### Biaxial strain in the (0001) plane required for a target density in ZrW3Se4S4 (P-6m2)

The aim was a density of 7.58 g/cm³ for ZrW3Se4S4 (P-6m2), with a tolerance of 0.03 g/cm³, reached by varying the biaxial strain in the (0001) plane. All runs were done in VASP at the PBE+D3(BJ) level. Runs were available for -2.4, -1.2, 0, +1.2 and +2.4 %, and only for these.

At -1.2 %, the starting point, the result was 7.89 g/cm³. The value so far was too high. Because stretching a crystal usually lowers its density, the next run used +1.2 %, which gave 7.60 g/cm³. This was within the tolerance, and the search ended after two runs.